The question is at which biaxial strain in the (0001) plane the minimum direct gap of W4Se5S3 (P3m1) comes to 0.93 eV, within 0.03 eV. The runs use r2SCAN in VASP. These calculations start from structures relaxed with another method, PBE+D3(BJ). Calculations can be done at -2, -1, 0, +1 and +2 % and at no other setting.

The first run, at 0 %, gives 1.19 eV. Too high. With one run, the way to go is unclear. The second run, at -1 %, gives 1.34 eV. A linear estimate from the last two runs gives about +1.7 %. The run is made at +2 %, the nearest setting. Result: 0.92 eV. The result is close enough to the target. No further run is needed.

Each run described above appears in the table, in the order in which it was made.

```
strain (%)  minimum direct gap (eV)
0                              1.19
-1                             1.34
2                              0.92
```